Calculations with PBEsol in Quantum ESPRESSO 7.5, one candidate at a time, are used to find which of 11 crystals that contain silver has a Fermi velocity of 3.8 ×10⁵ m/s, allowing 0.4 ×10⁵ m/s. The table below gathers the mean nearest-neighbour distance of each candidate, taken from earlier calculations.

```
candidate  structure  mean nearest-neighbour distance (Å)
TaAgRu2      Heusler                                 2.70
Ni2AgAu         P2/m                                 2.65
ZrZnAg2      Heusler                                 2.82
InAg            Cmmm                                 2.84
AgRu       NiAs type                                 2.71
AlNiAgPt        Pmmm                                 2.63
NbCo2Ag      Heusler                                 2.58
TiAlAg2         P4mm                                 2.78
AgPt        I4_1/amd                                 2.79
ZrAg          P4/nmm                                 2.88
MgAg2Au      Heusler                                 2.81
```

Past results for crystals that contain silver suggest that a larger mean nearest-neighbour distance mostly comes with a higher Fermi velocity. The search leans on that tendency when picking candidates.

For AgRu, the first crystal tried, the result is 3.1 ×10⁵ m/s. That is too low, so the next candidate should have a larger mean nearest-neighbour distance: TiAlAg2, with 2.78 Å. It gives 3.9 ×10⁵ m/s. This result is close enough to the target of 3.8 ×10⁵ m/s, which makes this crystal the one sought.